Target: a density of 4.919 g/cm³ for Lu2MgS4 (spinel), within 0.005 g/cm³. Variable: biaxial strain in the (001) plane. Method: PET-OMat-S in UPET 0.3.1. The set of possible settings is fixed. It consists of 0, +1.2, +2.4 and +3.6 %.

At 0 %, the first run gives 5.026 g/cm³. Because stretching a crystal usually lowers its density and the current value is too high, the next setting to try is +2.4 %. This yields 4.948 g/cm³. By a linear estimate the target lies near +3.3 %. The nearest setting available is +3.6 %. Result: 4.919 g/cm³. The tolerance is met. The search stops here.